We have 10 crystals of space group R-3m. We want one whose volume per atom is 19.6 Å³, give or take 0.4 Å³. Candidates are calculated one by one with SevenNet-l3i5 in SevenNet 0.13.0. The mean atomic mass of each candidate is known in advance. Here it is.

```
candidate     mean atomic mass (u)
Co2Ni2RuSi10                    41
YCo3                            66
TaVC2                           64
Ti3WC4                          47
LiHF2                           11
TiNbGe2                         72
BaPd4O8                         53
NaInO2                          42
RbBiO2                          82
CdSnAs2                         95
```

In crystals of space group R-3m, mean atomic mass and volume per atom mostly move together. Those with a higher mean atomic mass tend to have a larger volume per atom. We choose with this in mind. We begin with YCo3. It gives 14.5 Å³. A higher mean atomic mass should bring the value up. So we try CdSnAs2, at 95 u. The result is 23.5 Å³. A straight line through the last two results puts the target at a mean atomic mass of about 82 u. Of the candidates left, RbBiO2 comes nearest, at 82 u, and it gave 19.3 Å³. The search ends here. This crystal is the one.